## Ba2ScTaO6 (Pmm2): setting the effective hole mass by biaxial strain in the (010) plane

This entry tracks a search over biaxial strain in the (010) plane for Ba2ScTaO6 (Pmm2). The target is an effective hole mass of 1.642 mₑ within 0.005 mₑ, and each run uses PBE in CP2K. Relaxation of the structures was done separately, with PBEsol, ahead of these runs. Of all possible settings, only -3, -2, -1 and 0 % can be used in a run.

Run 1, at 0 %, comes out at 1.675 mₑ.
With the starting run at the edge of the range and its value too high, all remaining candidates lie on one side. Result for -1 %: 1.639 mₑ.
That is within tolerance, so the search stops here.
For the record, interpolating between the runs puts exactly 1.642 mₑ near -0.92 %.